### Which of the crystals that contain cadmium reaches the target formation energy

The study searches 11 crystals that contain cadmium for one with a formation energy of -0.68 eV/atom, within 0.07 eV/atom. We compute the formation energy for one candidate after another, using r2SCAN in VASP.

Previous calculations supply the mean nearest-neighbour distance for each candidate, listed here.

```
candidate             mean nearest-neighbour distance (Å)
CdGeTeS (R3m)                                        2.69
Mg2Cd4Te5S (Cm)                                      2.69
Cd7HgSe8 (P3m1)                                      2.66
Cd2Sn2TeSe3 (P4/mmm)                                 2.96
CsCdHCO3 (P-6m2)                                     1.76
Mg3Zn2CdO6 (P3m1)                                    1.98
HgCdSe2 (P-4m2)                                      2.66
BaCd2P2 (P-3m1)                                      2.79
Zn3CdSi2Ge2O12 (P1)                                  1.86
CdTiO3 (R-3)                                         1.96
MgCdTe2 (P3m1)                                       2.81
```

The search draws on earlier results for crystals that contain cadmium, in which the formation energy is mostly higher where the mean nearest-neighbour distance is larger.

1. For Zn3CdSi2Ge2O12, the first candidate, we obtain a formation energy of -1.95 eV/atom.
2. The result falls short of the target. We therefore pick Cd7HgSe8, whose mean nearest-neighbour distance is larger at 2.66 Å, and obtain -0.69 eV/atom.

With this result the search finds its crystal and stops after two runs.